**Biaxial strain in its plane needed for the target work function of WS2 (single layer)**

At which biaxial strain in its plane does the work function of WS2 (single layer) come to 5.691 eV, within 0.006 eV? We answer this with PBE calculations in GPAW. Runs are possible only at -2, -1, +1 and +2 %.

We start at +2 % and obtain 5.709 eV. Result of the first run: too high, at the end of the range of settings. The search therefore continues on the one remaining side, with +1 %, which gives 5.694 eV. This meets the target: +1 %, with 5.694 eV, after two runs.